Biaxial strain in the (010) plane as a control on the mean nearest-neighbour distance of Zn2Al3InO8 (Cm)

Calculations with PBE in the unnamed code serve to locate the biaxial strain in the (010) plane at which Zn2Al3InO8 (Cm) reaches a mean nearest-neighbour distance of 1.8849 Å, within 0.0020 Å. The available settings were limited to -4.5, -3, -1.5 and 0 %.

The search begins at 0 %, with a result of 1.9285 Å. With the value too high, the choice of the next setting follows from the fact that stretching a crystal usually moves its atoms apart. It is -1.5 %, with a result of 1.9127 Å. Drawing a straight line through the last two results puts the target at about -4.1 %. Of the available settings, -4.5 % is nearest, and it gives 1.8839 Å. Here the target of 1.8849 Å is met within the tolerance, after three runs in total.